Let me now determine at which biaxial strain in the (001) plane the density of Sr2NbRuO6 (I4/m) equals 5.96 g/cm³ to within 0.01 g/cm³. I calculate it with MACE-MPA-0, running MACE 0.3.16. My calculations are limited to the following settings: -1.5, -0.75, 0, +0.75 and +1.5 %.

To start, I take 0 % and get 5.91 g/cm³.

The current result is too low. I use the fact that stretching a crystal usually lowers its density, so −0.75 % is the natural next step. It gives 5.96 g/cm³.

This is close enough to the target of 5.96 g/cm³, and the search ends after two runs.